Screening crystals of space group P2/m by mean nearest-neighbour distance

Of 9 crystals of space group P2/m, one is sought whose mean nearest-neighbour distance is 2.56 Å, within 0.01 Å. Runs use r2SCAN+rVV10 in VASP, one candidate after another.

The candidates, with their known mean atomic mass:

| candidate | mean atomic mass (u) |
|---|---|
| W3Mo | 162 |
| ZrWSe4 | 98 |
| Hf3Mo3CN5 | 75 |
| VPtS4 | 62 |
| ReSnS4 | 72 |
| ReSnSe4 | 103 |
| PtSnSe4 | 105 |
| ReSnTe4 | 136 |
| Y6ScGaN8 | 48 |

For crystals of space group P2/m, earlier results link a higher mean atomic mass with a larger mean nearest-neighbour distance in most cases. That trend steers the choice of candidate.

For Hf3Mo3CN5, the first candidate, the mean nearest-neighbour distance is 2.15 Å. The result falls short. Choosing a higher mean atomic mass leads to W3Mo (162 u), which gives 2.73 Å. Linear estimate from the last two results: a mean atomic mass of about 136 u. The closest remaining candidate is ReSnTe4, at 136 u. It gives 2.72 Å. Since the value is too high, PtSnSe4 is chosen for its lower mean atomic mass of 105 u. Its result is 2.56 Å. This crystal is the one sought. The search is complete after four runs.